**Target volume per atom for Nb2VNi (Ama2) through adjustment of the strain along [010] under uniaxial stress**

Using HSE06 in the unnamed plane-wave code, we look for the strain along [010] under uniaxial stress at which the volume per atom of Nb2VNi (Ama2) equals 14.967 Å³ to within 0.008 Å³. The choice is limited to -1.6, -0.8, 0, +0.8 and +1.6 %. Runs at other settings are not possible.

At +0.8 %, the first calculation gives 14.922 Å³. The result so far is too low, and stretching a crystal usually gives it more volume. On that basis the search continues with +1.6 %, which returns 14.964 Å³. This meets the target of 14.967 Å³ within the tolerance, so no further runs are needed.